Looking through crystals that contain aluminium for the target effective hole mass

We search 13 crystals that contain aluminium for one with an effective hole mass of 0.641 mₑ, give or take 0.040 mₑ, running GLLB-SC in GPAW for one candidate at a time. We take structures that were relaxed beforehand with r2SCAN, not with the method of these calculations. Below, the table gives each candidate with its minimum direct gap from earlier calculations.

| candidate | structure | minimum direct gap (eV) |
|---|---|---|
| AlP | wurtzite | 3.926 |
| AlGa5P6 | C222 | 2.659 |
| InAlSb2 | P3m1 | 0.903 |
| Y2Al3BN6 | Cm | 4.223 |
| AlIn3N4 | C2/m | 1.910 |
| Sc3AlN4 | C2/m | 1.755 |
| AlGa3O6 | R3 | 5.908 |
| AlIn3AsP3 | P3m1 | 1.344 |
| Al2InN3 | Cmc2_1 | 3.818 |
| AlInAs2 | I-42d | 1.630 |
| AlGa3Sb4 | P3m1 | 0.347 |
| Ga3AlAs4 | P3m1 | 1.202 |
| Al2CdTe4 | I-4 | 2.848 |

For crystals that contain aluminium, earlier results link a larger minimum direct gap to a larger effective hole mass in most cases. That guides which candidate comes next.

The calculation for Al2CdTe4, our first pick, gives 0.386 mₑ. That is too low, so we move to a crystal with a larger minimum direct gap: Al2InN3, at 3.818 eV. It gives 0.639 mₑ. The result meets the target of 0.641 mₑ, so this crystal is the answer.